The question here is what biaxial strain in the (0001) plane brings the volume per atom of ZnTe (P6_3mc) to 28.050 Å³, within 0.060 Å³. Runs with Stillinger-Weber in LAMMPS are used to find it. Within this data set, results can only be looked up at -2, -1, 0, +1 and +2 %.

The first setting tried is 0 %, and the result is 28.387 Å³. We know that stretching a crystal usually gives it more volume. With the value so far too high, the next run is placed at -1 %. It gives 28.066 Å³. Since this falls within the tolerance, the search is complete.